At what strain along [0001] under uniaxial stress does the volume per atom of Zr2Hf2N3 (R3m) come to 13.27 Å³, within 0.01 Å³? The runs below, done with PBEsol in VASP, answer this. I should say that runs are possible at -1.6, -0.8, 0, +0.8 and +1.6 % and at nothing in between.

Starting at 0 %, the result was 13.22 Å³. Up to now the value is too low. It is known that stretching a crystal usually gives it more volume. Following that, the search moves on to +1.6 %, where the result is 13.33 Å³. Going by a straight line through the last two points, the target should be reached near +0.73 %. The nearest available setting, +0.8 %, gave 13.27 Å³. That meets the target within the tolerance, so there was no need to go further. In all, the search used three runs.

Here are all the runs described above, in the order I made them.

```
strain (%)  volume per atom (Å³)
0                          13.22
1.6                        13.33
0.8                        13.27
```